**A worked example: screening crystals that contain phosphorus by minimum direct gap**

Which of these 14 crystals that contain phosphorus has a minimum direct gap of 0.666 eV, to within 0.040 eV? To find out, we calculate the minimum direct gap for one candidate at a time, using PBEsol in FLEUR MaX-R8.1. These calculations did not relax the structures themselves. The structures had already been relaxed with r2SCAN.

The following table gives the mean atomic mass of each candidate. These values are known before the search begins.

\begin{tabular}{lrr}
\hline
candidate & structure & mean atomic mass (u) \\
\hline
BaCd2P2 & P-3m1 & 84.8 \\
AlIn2AsP2 & I-4m2 & 65.6 \\
AlGaIn2AsP3 & Amm2 & 61.8 \\
Ga3AsP2 & P3m1 & 57.7 \\
GaB2SbP2 & P3m1 & 45.8 \\
Al2InAsP2 & P3m1 & 50.9 \\
K2Mg2SbP & P4mm & 46.6 \\
AlP & P4\_2/mnm & 29.0 \\
Na2Mg2SbP & P4mm & 41.2 \\
Sr4P2O & I4/mmm & 61.2 \\
AlGa2AsP2 & I-4m2 & 50.5 \\
Al3As2P & I-4m2 & 43.6 \\
AlInAsP & P3m1 & 61.9 \\
AlSiP & P3m1 & 28.7 \\
\hline
\end{tabular}

Earlier calculations on crystals that contain phosphorus show a trend that guides our choice: crystals of this kind with a higher mean atomic mass mostly have a smaller minimum direct gap. To begin, we calculate K2Mg2SbP and obtain a minimum direct gap of 1.136 eV. Since the value exceeds the target, the next candidate should have a higher mean atomic mass. The calculation for AlGaIn2AsP3, whose mean atomic mass is 61.8 u, gives 0.683 eV. This matches the target of 0.666 eV, so this crystal is the one we were looking for. The search took two runs.